Using PBE in GPAW, we calculate the density of states near the Fermi level of 10 films with (010) faces that contain germanium in sequence until one reaches 0.34 states/eV per atom within 0.02 states/eV per atom.

The table lists the mean nearest-neighbour distance for every candidate, taken from previous calculations.

| candidate | crystal structure | film | mean nearest-neighbour distance (Å) |
|---|---|---|---|
| ZrTiGe2(010) | Amm2 | 3.9 Å | 2.6877 |
| Si3Ge5C2(010) | Cm | 5.5 Å | 2.0896 |
| WMoSi3Ge(010) | Amm2 | 4.6 Å | 2.5499 |
| Zr2SiGe(010) | P2_1/m | 5.8 Å | 2.5985 |
| Ni2PdGe3(010) | – | 10 Å, Pd at the surface | 2.4057 |
| TiPtSiGe(010) | Pmc2_1 | 13.1 Å | 2.5060 |
| TiTaSiGe(010) | Cm | 5.4 Å | 2.5201 |
| MoSiGe(010) | P2_1/m | 6.8 Å | 2.5148 |
| Ti4GaSi2Ge(010) | – | 10 Å, Ge at the surface | 2.5335 |
| PdPtSiGe(010) | Pmc2_1 | 12.3 Å | 2.4374 |

Prior data on films with (010) faces that contain germanium link a larger mean nearest-neighbour distance with a higher density of states near the Fermi level in most cases. This relation directs the search.

The search begins with TiTaSiGe(010). Its calculated density of states near the Fermi level is 0.84 states/eV per atom. Too high: the next candidate needs a smaller mean nearest-neighbour distance. Ni2PdGe3(010), at 2.4057 Å, yields 0.34 states/eV per atom. This is the crystal sought, and the search ends after two runs.